For 11 films with (100) faces that contain molybdenum, PBEsol calculations in GPAW determine the density of states near the Fermi level one crystal at a time until one matches 0.91 states/eV per atom within 0.03 states/eV per atom.

The following table lists the mean nearest-neighbour distance for each candidate, taken from earlier calculations.

| candidate | crystal structure | film | mean nearest-neighbour distance (Å) |
|---|---|---|---|
| TaMo(100) | Cmmm | 11.2 Å | 2.68 |
| W2Mo5(100) | C2/m | 9.4 Å | 2.56 |
| NbMo(100) | P2/m | 6.5 Å | 2.61 |
| MoSiGe(100) | Pnma | 12.4 Å | 2.52 |
| W2MoSi5Ge(100) | – | 12 Å, Ge at the surface | 2.51 |
| TiMoSi2Ge2(100) | C2 | 4.2 Å | 2.56 |
| MoP2(100) | C2/m | 14.7 Å | 2.39 |
| W3Mo2(100) | C2/m | 7.0 Å | 2.62 |
| TaW2Mo2(100) | C2/m | 6.5 Å | 2.62 |
| TaMoSi2Ge2(100) | C2/m | 4.1 Å | 2.54 |
| WMo(100) | Cmmm | 7.9 Å | 2.64 |

This trend holds for films with (100) faces that contain molybdenum in earlier results: as the mean nearest-neighbour distance gets larger, the density of states near the Fermi level mostly gets higher. It guides which candidate comes next. First, we calculate NbMo(100) and obtain 1.17 states/eV per atom. To bring the value down, the next candidate is W2Mo5(100), with a smaller mean nearest-neighbour distance of 2.56 Å. It gives 0.93 states/eV per atom. The result falls within the tolerance of the target, so this crystal is the one sought, found after two runs.